Which of 8 elemental crystals has a maximum zone-centre phonon frequency without LO shift of 308.1 cm⁻¹, within 5.0 cm⁻¹? The maximum zone-centre phonon frequency without LO shift is calculated for one candidate at a time, with PW91 in SIESTA.

Earlier calculations give the volume per atom of each candidate. The table below lists them.

| candidate | volume per atom (Å³) |
|---|---|
| Pd (hcp) | 15.36 |
| Ni (hcp) | 10.90 |
| Rh (hcp) | 14.19 |
| Se (P3_121) | 27.72 |
| Y (hcp) | 32.49 |
| Ru (hcp) | 13.85 |
| Te (P3_121) | 34.96 |
| Mg (hcp) | 22.89 |

Among elemental crystals, a larger volume per atom mostly goes with a lower maximum zone-centre phonon frequency without LO shift, according to earlier results. The search made use of this. The first calculation, for Y, gives 148.5 cm⁻¹. The value is too low. The search moves to a smaller volume per atom. Ni, with 10.90 Å³, gives 304.8 cm⁻¹. This crystal is the one sought. The search needed two runs in total.